Strain normal to the plane of BN (Fmm2) and the biaxial strain in the (010) plane required for a given value

The strain normal to the plane of BN (Fmm2) is to be brought to -0.24 %, within 0.02 %, by adjusting the biaxial strain in the (010) plane. Each run is a rev-vdW-DF2 calculation in VASP. Calculations are available at the following settings only: -2.4, -1.2, +1.2 and +2.4 %.

The search begins at +2.4 %, which gives 0.16 %. At the extreme setting used first, the value was too high. This leaves only the settings on one side to be tried. The run at +1.2 % gives 0.09 %. The previous step moved towards the target without reaching it. Continuing to -1.2 % yields -0.11 %. Drawing a straight line through the two latest results gives roughly -2.8 %. The run is made at -2.4 %, the nearest available, and returns -0.25 %. The result meets the target within the tolerance, and the search stops here, after four runs.